### Searching crystals of two elements for a target mean nearest-neighbour distance

We searched 11 crystals of two elements for one with a mean nearest-neighbour distance of 2.542 Å, within 0.040 Å. Each candidate was calculated in turn with MS-B86bl in VASP 6.6.1.

For each candidate, the table gives the known mean atomic mass.

| candidate | structure | mean atomic mass (u) |
|---|---|---|
| ZnO | P4_2/mnm | 40.7 |
| HfGe | Cmcm | 125.6 |
| SnO2 | rutile | 50.2 |
| NbFe3 | Cu3Au type | 65.1 |
| LaN | rock salt | 76.5 |
| Ti3Cu4 | I4/mmm | 56.8 |
| Zr3Ag | I4/mmm | 95.4 |
| InAs | rock salt | 94.9 |
| AuPt | R-3m | 196.0 |
| GaP | NiAs type | 50.3 |
| SiC | P3m1 | 20.0 |

We guided the choice by a trend seen in earlier results for crystals of two elements. Those with a higher mean atomic mass mostly show a larger mean nearest-neighbour distance.

The first candidate is SiC. Its mean nearest-neighbour distance is 1.894 Å.

To raise the result, we chose Zr3Ag, whose mean atomic mass is higher (95.4 u). This gives 3.046 Å.

A linear estimate places the target near a mean atomic mass of 62.4 u. The closest remaining candidate is NbFe3, with 65.1 u, which gives 2.583 Å.

A straight line through the last two results points to a mean atomic mass near 62.4 u. The nearest candidate left is Ti3Cu4 (56.8 u), and it gives 2.575 Å.

The result is within the tolerance, so the search ends with this crystal after four runs.